The search covers 16 crystals that contain beryllium. Goal: a minimum direct gap of 1.699 eV, within 0.200 eV. Each candidate is run separately with LDA in Quantum ESPRESSO. Earlier calculations give the mean nearest-neighbour distance of each candidate:

```
candidate,mean nearest-neighbour distance (Å)
CaBe2P2 (P-3m1),2.3262
BeSe (zinc blende),2.2018
CaBe3O8 (R-3),1.6163
BeS (zinc blende),2.0759
BeTe (zinc blende),2.4065
BeHgS2 (R3m),2.1709
MgBe2N2 (P-3m1),1.8317
BaBeTe2 (P3m1),2.6379
BeO (wurtzite),1.6240
BeTe (wurtzite),2.4048
MgBe2As2 (P-3m1),2.3593
BaBeSe2 (P3m1),2.4248
Be3HgSe2S2 (Pmm2),2.1842
Be2C (antifluorite),1.8471
BeCd2Te2Se (P3m1),2.5471
NaBeP (P6_3/mmc),2.3930
```

For crystals that contain beryllium, a larger mean nearest-neighbour distance has mostly come with a smaller minimum direct gap in earlier results, and the choice uses this.

1. First up: BeSe. Result: 4.422 eV.
2. To bring the value down, the next candidate has a larger mean nearest-neighbour distance: BaBeTe2 (2.6379 Å). It returns 1.018 eV.
3. Linear estimate from the last two results: a mean nearest-neighbour distance near 2.5507 Å. Of the remaining candidates, BeCd2Te2Se, at 2.5471 Å, comes nearest. Result: 0.503 eV.
4. The rule of thumb fails for BeCd2Te2Se, whose result drifted from the target. More than mean nearest-neighbour distance is at work. To bring the value up, the next candidate has a smaller mean nearest-neighbour distance: NaBeP (2.3930 Å). It returns 1.803 eV.

Done in four runs: this crystal is the one that was looked for.